Target: an elastic constant C11 of 385.40 GPa, within 20.00 GPa. Candidates: 8 crystals with the hcp structure. Method: EAM in LAMMPS, one candidate per run. Values of mean nearest-neighbour distance for each candidate, from earlier calculations, are listed below.

| candidate | mean nearest-neighbour distance (Å) |
|---|---|
| Au | 2.876 |
| Re | 2.740 |
| Ru | 2.652 |
| Ag | 2.876 |
| Pt | 2.769 |
| Cu | 2.551 |
| Ni | 2.469 |
| Zr | 3.188 |

In earlier results for crystals with the hcp structure, mean nearest-neighbour distance and elastic constant C11 mostly change in opposite directions. Candidates are chosen accordingly.

Starting with Zr, the result is 131.16 GPa. Too low. Moving to a smaller mean nearest-neighbour distance, the next run is Ag (mean nearest-neighbour distance 2.876 Å), with a result of 152.55 GPa. The result falls short of the target. The next candidate has a smaller mean nearest-neighbour distance: Ru (2.652 Å), which gives 681.60 GPa. The linear estimate is a mean nearest-neighbour distance of about 2.777 Å. Among the candidates not yet calculated, Pt is closest with 2.769 Å. It gives 390.12 GPa. This is the required crystal. The search is complete after four runs.